A crystal with a band gap of 0.646 eV, to within 0.030 eV, is to be found among 9 crystals that contain tellurium. Each candidate is calculated in turn with LDA in Elk. All calculations were performed on structures previously relaxed with PBE.

The candidates are listed below together with their known mean atomic mass.

| candidate | mean atomic mass (u) |
|---|---|
| MoTeBr (F-43m) | 101.15 |
| YPbPTe (P4/mmm) | 113.67 |
| Zn4TeSe3 (P-43m) | 78.25 |
| CuSbTeSe (P3m1) | 97.97 |
| ZnCdTe2 (P3m1) | 108.25 |
| InTe (rock salt) | 121.21 |
| MgSnTe2 (P4/mmm) | 99.55 |
| MgHgTeSe (Pmm2) | 107.87 |
| Zn3CdTe2Se2 (Cmm2) | 90.21 |

In the earlier results for crystals that contain tellurium, the band gap was mostly smaller for crystals whose mean atomic mass is higher. This trend guided the order in which candidates were examined. The calculation for the first candidate, YPbPTe, yields 0.000 eV. A crystal with a lower mean atomic mass is required, as the last value is too low. Zn3CdTe2Se2, whose mean atomic mass is 90.21 u, yields 0.416 eV. The last value lies below the target. Moving to a lower mean atomic mass, Zn4TeSe3 (78.25 u) is calculated, and 0.706 eV is obtained. For the mean atomic mass, the data obtained so far and the rule guiding the search place the wanted crystal between 78.25 u and 90.21 u. No untried candidate is found in this range, and the search is therefore closed without a match. Across three runs, the result nearest to 0.646 eV was recorded for Zn4TeSe3, at 0.706 eV.